Searching crystals of the CsCl type for a target linear thermal expansion coefficient at 300 K

The search covers 9 crystals of the CsCl type and seeks a linear thermal expansion coefficient at 300 K of 28.3 ×10⁻⁶/K, within 0.6 ×10⁻⁶/K. The linear thermal expansion coefficient at 300 K of each candidate is calculated separately with LDA in VASP 6.6.1.

The following table reports the Debye temperature of each candidate from earlier calculations.

```
candidate	elastic Debye temperature (K)
MgHg	160
CaPd	228
SrHg	165
CaTl	197
AlRh	498
MgAg	298
MgTl	101
AlRu	540
CaHg	203
```

Among crystals of the CsCl type, a higher Debye temperature mostly goes with a smaller value of linear thermal expansion coefficient at 300 K, according to earlier results. The search makes use of this. The search starts with CaHg, whose linear thermal expansion coefficient at 300 K comes out as 18.8 ×10⁻⁶/K. Because the result is too low, MgTl is calculated next. Its Debye temperature of 101 K is lower, and it yields 28.1 ×10⁻⁶/K. This crystal matches the target 28.3 ×10⁻⁶/K, so the search stops here after two runs.